We look for the biaxial strain in the (11-20) plane at which the mean nearest-neighbour distance of Li (hcp) reaches 3.005 Å within 0.004 Å, and answer this with PBEsol calculations in Quantum ESPRESSO. The available settings are 0, +1.2, +2.4 and +3.6 %, and no others.

Our first run uses 0 % and returns 3.057 Å. A first result above the target at the outermost setting leaves only one direction open. The search therefore turns to +1.2 % and finds 3.032 Å. From a linear estimate through the last two runs, the target lies at about +2.5 %. The closest setting we can use is +2.4 %, which gives 3.007 Å. This lies within the tolerance of the target, so the search ends.